A value of the biaxial strain in the (001) plane is looked for at which the volume per atom of HfTi2WO8 (C222) lies within 0.010 Å³ of 12.929 Å³. The calculations are done in UPET with PET-OMat-S. Calculations can be run only at the following settings: 0, +1, +2 and +3 %.

The search is started at +2 %, where 13.121 Å³ is obtained. The result obtained so far is too high. This can be corrected by using the fact that stretching a crystal usually gives it more volume. On that basis +1 % is chosen, giving 13.028 Å³. By a linear estimate through the last two points, about -0.1 % would be needed. The run is therefore made at 0 %, the nearest available setting, and gives 12.928 Å³. The difference from the target, 12.929 Å³, is now within the tolerance, so the search can be ended.